Screening of crystals that contain zinc for a target mean nearest-neighbour distance

Among 13 crystals that contain zinc, a crystal with a mean nearest-neighbour distance of 1.35 Å within 0.02 Å is sought. The mean nearest-neighbour distance is calculated for one candidate at a time, with r2SCAN+D3(BJ) in the unnamed code. The table below lists the known mean atomic mass of each candidate.

```
candidate               mean atomic mass (u)
Zn5CdTe5S (P3m1)                          92
MgZnO2 (Pmc2_1)                           30
ZnCu2SiS4 (Pmn2_1)                        44
MgTiZnSnO6 (R3)                           35
Zn3CdSe4 (P-43m)                          78
Mg2ZnCdSe4 (Pm)                           68
MgZnO2 (P-4m2)                            30
ZnAl3GaCdO8 (R3m)                         33
MgZnCd2TeSe3 (P1)                         85
ZnCd2Se2S (I-4m2)                         80
ZnH10C10Br4N2 (P2_1/c)                    20
Zn6P3BrCl2 (P31m)                         53
Zn2BeTeSe2 (P3m1)                         71
```

The choice is guided by earlier results for crystals that contain zinc, in which a higher mean atomic mass mostly came with a larger mean nearest-neighbour distance.

1. A value of 1.96 Å is calculated for the first candidate, MgZnO2 (Pmc2_1).
2. As the last value lies above the target, ZnH10C10Br4N2, with a lower mean atomic mass of 20 u, follows. It yields 1.34 Å.

This crystal is therefore the one sought, and the search ends after two runs.